The search covers 14 crystals that contain selenium. The goal is a density of 5.089 g/cm³, within 0.100 g/cm³. Each candidate is calculated in turn with PBEsol in VASP.

Known beforehand is the mean atomic mass of every candidate:

```
candidate           mean atomic mass (u)
MgZn3Hg2Se6 (P1)                      91
In2Cu2SeS3 (C2)                       66
Na2MgSe2 (P-4m2)                      46
Na6AsPSe8 (P-4)                       55
VSbSe4 (Imma)                         81
KLuHf2Se6 (Amm2)                     104
GeSnPb2Se2S2 (Pm)                    103
SrTaSe2 (P-6m2)                      107
CuAgHgGeSe4 (Ama2)                    95
ZnCd2Se3 (Imm2)                       88
Si3SnSe4S4 (P1)                       54
Ga4Ag2As2Se3S (C2)                    76
ZnSe (P4_2/mnm)                       72
BeSe4S (I-4)                          59
```

Earlier results for crystals that contain selenium show that a higher mean atomic mass mostly goes with a higher density. This guides the choice among the candidates.

Na6AsPSe8 goes first and gives 3.795 g/cm³. This is below the target. A candidate with a higher mean atomic mass is needed, and Ga4Ag2As2Se3S (76 u) is chosen. It gives 5.437 g/cm³. The linear estimate from the last two results is a mean atomic mass of about 72 u. Among the remaining candidates, ZnSe is nearest, with 72 u. The result is 5.070 g/cm³. This crystal meets the target of 5.089 g/cm³. The search stops here.